Data for crystals that contain sodium: locating a given band gap

Which of 9 crystals that contain sodium has a band gap of 1.86 eV, within 0.07 eV? To answer this, the band gap is calculated for one candidate at a time with PW91 in VASP. Each structure had first been relaxed with PBE. Each candidate is listed below together with its mean atomic mass, which is already known.

```
candidate    structure  mean atomic mass (u)
Na2Nb2Te3O3        R3m                    66
NaCa2Nb3O10     P4/mmm                    34
NaBiTe2           P3m1                   122
Cs2NaMoF6        Fm-3m                    50
Na3HF2            C2/m                    18
Na3NbO8          I-42m                    24
NaGeN           P6_3mc                    37
Na2Nb2S3O3          R3                    38
NaCa2Ta3O10     P4/mmm                    50
```

Previous work on crystals that contain sodium shows that a higher mean atomic mass usually goes with a smaller band gap. Within crystals that contain sodium, this serves as a guide when choosing which candidate to calculate.

The first calculation, for Na2Nb2Te3O3, yields 0.00 eV. That falls short, so the next candidate is Na3HF2, with a lower mean atomic mass of 18 u. The calculation gives 4.25 eV. The result is above the target, which points to a crystal with a higher mean atomic mass. Cs2NaMoF6, whose mean atomic mass is 50 u, gives 1.86 eV. This is the crystal sought, as its value is close enough to 1.86 eV.